### Searching films with (10-10) faces for a target work function

Among 12 films with (10-10) faces, we look for a work function of 4.179 eV, with a tolerance of 0.060 eV. The work function is calculated with PBEsol in VASP, one crystal after another.

From earlier calculations, the candidates have the following mean nearest-neighbour distances.

```json
[
  {"candidate": "MnBi(10-10)", "crystal structure": "NiAs type", "film": "14.6 Å", "mean nearest-neighbour distance (Å)": 2.78},
  {"candidate": "In3Ag2(10-10)", "crystal structure": "P-3m1", "film": "8.1 Å", "mean nearest-neighbour distance (Å)": 2.78},
  {"candidate": "NiAg(10-10)", "crystal structure": "R-3m", "film": "4.7 Å", "mean nearest-neighbour distance (Å)": 2.44},
  {"candidate": "ZnAlNiSn(10-10)", "crystal structure": "–", "film": "7 Å, Al at the surface", "mean nearest-neighbour distance (Å)": 2.44},
  {"candidate": "ZrHf(10-10)", "crystal structure": "R-3m", "film": "6.3 Å", "mean nearest-neighbour distance (Å)": 2.96},
  {"candidate": "NiS(10-10)", "crystal structure": "NiAs type", "film": "8.8 Å", "mean nearest-neighbour distance (Å)": 2.30},
  {"candidate": "TiNbC2(10-10)", "crystal structure": "R-3m", "film": "4.5 Å", "mean nearest-neighbour distance (Å)": 2.03},
  {"candidate": "Ni3Mo2P(10-10)", "crystal structure": "P6_3/mmc", "film": "8.1 Å", "mean nearest-neighbour distance (Å)": 2.37},
  {"candidate": "CdAuSn2(10-10)", "crystal structure": "P-3m1", "film": "7.8 Å", "mean nearest-neighbour distance (Å)": 2.78},
  {"candidate": "Cr3NiSb4(10-10)", "crystal structure": "P-3m1", "film": "10.3 Å", "mean nearest-neighbour distance (Å)": 2.62},
  {"candidate": "Mg2Zn3CdO6(10-10)", "crystal structure": "–", "film": "10 Å, Cd at the surface", "mean nearest-neighbour distance (Å)": 2.06},
  {"candidate": "SrAg4Sb2(10-10)", "crystal structure": "R-3m", "film": "4.1 Å", "mean nearest-neighbour distance (Å)": 2.79}
]
```

In earlier results for films with (10-10) faces, a larger mean nearest-neighbour distance usually came with a smaller work function. The search makes use of this. The search begins with Cr3NiSb4(10-10). Its calculated work function is 4.744 eV. Since the value is too high, we move to ZrHf(10-10), which has a larger mean nearest-neighbour distance (2.96 Å). The result is 3.753 eV. A straight line through the last two results puts the target at a mean nearest-neighbour distance of about 2.81 Å. Of the crystals left, SrAg4Sb2(10-10) comes nearest, at 2.79 Å, and gives 3.874 eV. Since the value is too low, we move to In3Ag2(10-10), which has a smaller mean nearest-neighbour distance (2.78 Å). The result is 4.148 eV. This crystal is the one we were looking for.